## Matching a target formation energy across crystals of space group Imm2 that contain carbon

Which of 13 crystals of space group Imm2 that contain carbon has a formation energy of 0.2516 eV/atom, within 0.0500 eV/atom? We calculate the formation energy one candidate at a time with r2SCAN in GPAW 26.7.0. We start from the volume per atom of each candidate, which earlier calculations provide. These values appear in the table below.

| candidate | volume per atom (Å³) |
|---|---|
| TaNbTeC | 16.4 |
| Si5GeC4 | 12.0 |
| Si2Ge2PbC | 19.9 |
| Si2C | 13.0 |
| Ti2WMoCN | 12.6 |
| SiC | 11.3 |
| Hf2Ti2NbC5 | 11.4 |
| Hf2Al3C2N3 | 10.4 |
| Hf2Ti3C2N3 | 10.8 |
| ZrSi2Ge2C | 19.4 |
| Nb2CN | 11.1 |
| Ge3C2 | 13.7 |
| Hf2TaC | 16.7 |

The choice of candidates follows earlier results for crystals of space group Imm2 that contain carbon, in which those with a larger volume per atom mostly show a higher formation energy.

1. We begin with ZrSi2Ge2C and obtain a formation energy of 0.0476 eV/atom.
2. We need a higher result, so we take Si2Ge2PbC, with a larger volume per atom of 19.9 Å³. The calculation gives 0.2792 eV/atom.

That makes this crystal the one we want, and we stop here.